**Value of share of O replaced by S giving a required Poisson's ratio for ZnO (zinc blende)**

Sought: the share of O replaced by S at which ZnO (zinc blende) has a Poisson's ratio of 0.3312, within 0.0004. Calculated with BLYP in SIESTA. The available settings are limited to 0, 25, 50 and 75 %.

The search starts at 50 %, with a result of 0.3303. Too low. With one run the direction is unknown, so a second run is made at 0 %: 0.3354.

The target lies between the results at 0 % and 50 %, so 25 % is next. It gives 0.3312. The result is within the tolerance, and the search stops.